Using PET-OMAD-S in UPET, I look for the biaxial strain in the (001) plane at which HfIr3 (Cu3Au type) reaches a density of 20.32 g/cm³, within 0.04 g/cm³. Available settings: -1.2, 0, +1.2 and +2.4 %. Calculations at other settings are not possible.

At −1.2 %, the result is 21.05 g/cm³.

My current result is too high, and stretching a crystal usually lowers its density. I therefore chose 0 % and obtained 20.79 g/cm³.

Fitting a straight line to the last two runs, I expect the target near +2.2 %. The run at +2.4 %, the nearest option, gives 20.30 g/cm³.

This meets the target within the tolerance, which ends the search after three runs.

The table below lists every run described above, in the order I made them.

| strain (%) | density (g/cm³) |
|---|---|
| −1.2 | 21.05 |
| 0 | 20.79 |
| 2.4 | 20.30 |